**Target elastic constant C11 within crystals that contain yttrium**

Target: an elastic constant C11 of 130.0 GPa within 10.0 GPa, among 12 crystals that contain yttrium. Each candidate is calculated in turn with rev-vdW-DF2 in CP2K 2026.2. The volume per atom of the candidates, from earlier calculations:

```
candidate	structure	volume per atom (Å³)
YGaN2	R-3m	12.20
YZn	CsCl type	22.54
YAs	rock salt	24.55
YAl2InN4	P-42m	13.60
YCd3	Fm-3m	22.88
YSb	rock salt	29.77
YAlN2	R-3m	11.56
YPd3	Cu3Au type	17.28
YAl2	cubic Laves	20.26
YP	rock salt	22.61
YN	rock salt	14.69
Li3Y	Fm-3m	23.45
```

In earlier results for crystals that contain yttrium, volumes per atom and elastic constants C11 mostly move in opposite directions: a larger volume per atom usually means a lower elastic constant C11. This guides the choice. For Li3Y, the first candidate, elastic constant C11 is 20.6 GPa. Since the result falls short, the next pick has a smaller volume per atom: YN at 14.69 Å³, yielding 333.4 GPa. The last two results, joined linearly, point to a volume per atom of about 20.39 Å³. Of those left, YAl2 is closest (20.26 Å³). Result 173.1 GPa. A straight line through the last two results gives a volume per atom of about 21.76 Å³. The nearest candidate left, YZn with 22.54 Å³, gives 94.3 GPa. Search ended without a match after four runs. The results so far and the search rule place the wanted volume per atom between 20.26 Å³ and 22.54 Å³, but no untried candidate falls in that range. Closest result: YZn, with 94.3 GPa.